Which of the crystals that contain molybdenum has the wanted density

Among 9 crystals that contain molybdenum, one is wanted with a density of 4.13 g/cm³, give or take 0.30 g/cm³. The density comes from PET-OMAD-S calculations in UPET, run for one candidate at a time. Each candidate's mean atomic mass is already available, as listed here.

\begin{tabular}{lr}
\hline
candidate & mean atomic mass (u) \\
\hline
Ti2MoN3 (I4/mmm) & 39.0 \\
MoGe2 (I4/mmm) & 80.4 \\
ReW6Mo (P2/m) & 173.2 \\
Nb3WMo3 (R3m) & 107.2 \\
MoSe2O9 (Cmmm) & 33.2 \\
W2MoSi5Ge (Fmm2) & 75.2 \\
RuMo (WC type) & 98.5 \\
W5MoN6 (P-6m2) & 91.6 \\
TiMoN (Imma) & 52.6 \\
\hline
\end{tabular}

In earlier results for crystals that contain molybdenum, the ones with a higher mean atomic mass mostly had a higher density as well. This serves as a guide for the search.

The search starts with Nb3WMo3, which gives 10.63 g/cm³. That is too high, so the next candidate has a lower mean atomic mass: TiMoN, with 52.6 u. It gives 7.43 g/cm³. Too high. Moving to a lower mean atomic mass, the next choice is MoSe2O9 (33.2 u), which yields 4.24 g/cm³. That is close enough to 4.13 g/cm³, which makes this the crystal the search was after.